Which of the crystals that contain germanium has the wanted formation energy

Which of 12 crystals that contain germanium has a formation energy of -1.89 eV/atom, within 0.07 eV/atom? Calculations in VASP with PBE+U answer this, one candidate after another. We already have the volume per atom of each candidate from earlier calculations. The values are as follows.

```
candidate           volume per atom (Å³)
K3MnGe2O7 (C2/c)                    17.9
NaVGe3O8 (P-1)                      14.9
BaMn2Ge2O7 (Cmcm)                   16.6
MnAg2GeO4 (Pc)                      14.9
VZnGeO4 (Pnma)                      12.0
Sr3CoGe5O14 (P321)                  13.8
Gd2CoGe2 (C2/m)                     20.5
Eu4Si3GeSn2 (Amm2)                  26.0
Gd2AuSi2Ge (Fmmm)                   20.9
EuIr2SiGe (P4/nmm)                  18.4
Rb3NiGe2O7 (C2/c)                   19.0
Cd2FeGeO5 (P4/nmm)                  13.5
```

Earlier results for crystals that contain germanium help here. In them, volume per atom and formation energy mostly increase together. The choice of candidate follows from this. The search begins with NaVGe3O8, which gives -2.17 eV/atom. The result is too low. The search moves to a larger volume per atom. The next candidate is BaMn2Ge2O7, at 16.6 Å³. It yields -2.37 eV/atom. BaMn2Ge2O7 did not bring the value closer to the target. The rule of thumb fails in this case. So the volume per atom does not settle everything. We go on with the search. Since the result is too low, the next candidate has a larger volume per atom. It is Rb3NiGe2O7, whose volume per atom is 19.0 Å³. The calculation gives -1.88 eV/atom. This value is close enough to -1.89 eV/atom. The search is complete after three runs.